Target: a mean nearest-neighbour distance of 3.3400 Å ± 0.0020 Å for Rb2S (antifluorite). The setting varied is biaxial strain in the (001) plane, and each run is an r2SCAN calculation in VASP. The available settings are limited to -3, -2, -1 and 0 %.

Run 1 is at 0 % and gives 3.3662 Å. It is known that stretching a crystal usually moves its atoms apart. As the value at this point was too high, -1 % was chosen next and returned 3.3526 Å. From a linear estimate the target should lie at roughly -1.9 %. The run is made at -2 %, the closest available setting, and returns 3.3394 Å. As this is close enough to the target of 3.3400 Å, no further runs were needed.

The table below lists every run described above, in the order in which they were carried out.

| strain (%) | mean nearest-neighbour distance (Å) |
|---|---|
| 0 | 3.3662 |
| -1 | 3.3526 |
| -2 | 3.3394 |